Finding a crystal with a target minimum direct gap among crystals of three elements

The question is which of 11 crystals of three elements has a minimum direct gap of 2.90 eV, within 0.20 eV. The minimum direct gap was calculated for one candidate at a time, with HSE06+D3(BJ)-ATM in the unnamed code. These values refer to structures relaxed beforehand with PBEsol.

Each candidate's mean atomic mass, which was available beforehand, is given below.

| candidate | structure | mean atomic mass (u) |
|---|---|---|
| ZrSiO4 | I4_1/amd | 30.55 |
| W2MoSi6 | C222 | 70.24 |
| Sc2InN3 | P-3m1 | 41.13 |
| AlB5N6 | P3m1 | 13.76 |
| TiSiC2 | R3m | 24.99 |
| Cd5HgTe6 | P3m1 | 127.35 |
| SnC2O6 | C2 | 26.53 |
| La2TeS2 | P-3m1 | 93.91 |
| Cd5HgS6 | P3m1 | 79.58 |
| Mg2Zn3Se5 | R3m | 63.96 |
| Si2SnO6 | C2 | 30.10 |

Earlier results for crystals of three elements show that those with a higher mean atomic mass mostly have a smaller minimum direct gap, and this is used to guide the choice of candidates.

1. The first candidate is AlB5N6, with a calculated minimum direct gap of 6.03 eV.
2. The value is too high. Moving to a higher mean atomic mass, the next candidate was W2MoSi6, with 70.24 u, and it gave 1.00 eV.
3. A linear estimate from the last two results points to a mean atomic mass near 48.91 u. The closest remaining candidate is Sc2InN3, at 41.13 u, which gives 3.39 eV.
4. Since the result is above the target, I chose a crystal with a higher mean atomic mass, namely Mg2Zn3Se5 (63.96 u), which gave 2.71 eV.

This crystal is accordingly the one that was being looked for, and no further candidates need to be examined.